Using PBE in VASP, I searched for the biaxial strain in the (001) plane at which TiCo6W (P4/mmm) has a density of states near the Fermi level of 0.975 states/eV per atom, within 0.005 states/eV per atom. As for the grid, it covers 0, +0.75, +1.5 and +2.25 % and nothing in between, since no other settings could be run.

The first run, at 0 %, gives 0.953 states/eV per atom. With the first run at the end of the range already too low, the search could only move one way. Running +0.75 % gave 0.975 states/eV per atom. With that, the target is met within tolerance and no further runs are needed.